At which pressure does Hf3Si3N8 (C2) have a minimum direct gap of 3.536 eV, to within 0.010 eV? We address this with GLLB-SC calculations in GPAW. Structural relaxation was done separately, using r2SCAN. Runs were possible only at the settings 0, 5, 10 and 20 GPa.

The starting point is 0 GPa. It gives 3.676 eV. Since the first setting lies at one end of the range, a result that is too high leaves only one side open. The search moves to 5 GPa. This run gives 3.606 eV. Fitting a straight line to the last two runs points to about 10.0 GPa. We take 10 GPa as the nearest option. The result is 3.542 eV. The tolerance is met, and the search stops after three runs.